### Searching crystals of three elements for a given formation energy

Take 12 crystals of three elements. We're looking for a formation energy of -1.8404 eV/atom, to within 0.0800 eV/atom. We compute one candidate at a time, with SevenNet-0+D3(BJ) in SevenNet 0.13.0. First, the volume per atom of each candidate. These come from earlier calculations.

| candidate | volume per atom (Å³) |
|---|---|
| BaTi2O5 (C2) | 12.86 |
| MnBi2Te4 (R-3m) | 30.53 |
| TaSbBr8 (P2/m) | 31.41 |
| ThCaBr6 (Pmma) | 28.81 |
| SnSiO4 (I4_1md) | 10.09 |
| SiCO4 (F222) | 10.64 |
| AlBiO3 (P3m1) | 13.13 |
| CuAgBr2 (P-4m2) | 25.59 |
| Hg4Te3Se (P-43m) | 33.91 |
| ZnSnN2 (Pna2_1) | 13.74 |
| Ga8As3P5 (Pm) | 21.10 |
| MgB2Cl8 (P-3m1) | 24.66 |

Earlier results on crystals of three elements tell us something. Volumes per atom and formation energies mostly rise together there. A larger volume per atom points to a higher formation energy. That guides the search. Let's begin with BaTi2O5. We get -3.1959 eV/atom. Too low. So next we want a larger volume per atom. That's MgB2Cl8, at 24.66 Å³. It gives -1.2261 eV/atom. From the last two points, a straight line gives a volume per atom of roughly 20.98 Å³. Ga8As3P5 is closest among the rest, at 21.10 Å³. We get -0.3712 eV/atom. That's the wrong way for Ga8As3P5, even though the rule of thumb said otherwise. So the volume per atom isn't everything. The search goes on. With the result above the target, AlBiO3 is calculated next, as its volume per atom of 13.13 Å³ is smaller. This yields -1.8444 eV/atom. That matches -1.8404 eV/atom. This is the one. It took four runs.